Goal: find the biaxial strain in the (110) plane at which TiCo3 (Cu3Au type) has a volume per atom of 11.510 Å³ within 0.040 Å³, using MEAM calculations in LAMMPS. Runs are possible only at -3, -1.5, 0, +1.5 and +3 %.

The search begins at -3 %, with a result of 11.313 Å³. It is known that stretching a crystal usually gives it more volume. With the current value too low, that points to 0 %, and the run there gives 11.714 Å³. From the last two results, a straight line suggests roughly -1.5 %. The nearest choice is -1.5 %, which gives 11.505 Å³. The target of 11.510 Å³ is met within the tolerance, and the search is complete after three runs.